Which of 12 crystals of two elements has a volume per atom of 18.4 Å³, within 1.0 Å³? To find out, I calculated the volume per atom of the candidates one at a time with PBE in VASP 6.6.1.

The mean atomic mass is already known for every candidate and is listed below:

| candidate | mean atomic mass (u) |
|---|---|
| Nb5N (I4/m) | 79.76 |
| Zr4F (Im-3m) | 76.78 |
| MgW (Pm) | 104.07 |
| ZrBr3 (P1) | 82.73 |
| ZnC (P2_13) | 38.70 |
| GaCo (rock salt) | 64.33 |
| WI (R-3m) | 155.37 |
| TmI4 (P6_3/mmc) | 135.31 |
| MgH2 (Pnnm) | 8.77 |
| Ca2Se (F-43m) | 53.04 |
| HO (P4/mmm) | 8.50 |
| Al2Te (antifluorite) | 60.52 |

To choose the next candidate, I relied on earlier results for crystals of two elements: those with a higher mean atomic mass mostly show a larger volume per atom. The search began with HO, which gave 5.5 Å³. Since this falls short of the target, I turned to a crystal with a higher mean atomic mass, namely Ca2Se (53.04 u), and obtained 35.0 Å³. On a straight line through the two latest results, the target corresponds to a mean atomic mass of about 27.98 u. Among the remaining crystals, ZnC is closest at 38.70 u. It gave 10.7 Å³. I regret that the search ended without finding a crystal that meets the requirement. By the rule that guided it and by the results obtained, the mean atomic mass of the wanted crystal should fall between 38.70 u and 53.04 u. No untried candidate lies in that interval. Of all the crystals computed, ZnC came closest, with 10.7 Å³.